A target density among crystals of three elements

This section searches 9 crystals of three elements for a density of 3.780 g/cm³, with a tolerance of 0.200 g/cm³. The calculations use PBE in the unnamed code and proceed candidate by candidate. For each candidate, the mean atomic mass is known in advance, as listed below.

```
candidate         structure  mean atomic mass (u)
VCuSi3     cubic perovskite                 39.75
GaBi2O3               P-4m2                 89.28
Li4SiN               P4/mmm                 11.64
LiTlF3     cubic perovskite                 53.66
Na2GaCl3               Immm                 37.01
Ca2Al3O3             P4/nmm                 26.14
ZnReH                P4/mmm                 84.20
AlGa2N3               I-4m2                 34.74
Ge2Sb2Te5             P-3m1                114.09
```

The choice is guided by a trend seen in earlier results for crystals of three elements. In these, the density is mostly higher where the mean atomic mass is higher.

We begin with GaBi2O3, which gives 8.005 g/cm³.

Too high a result points to a crystal with a lower mean atomic mass. The choice is VCuSi3, with 39.75 u. It yields 3.722 g/cm³.

The result falls within the tolerance around the target. This crystal is therefore the one looked for, found after two runs.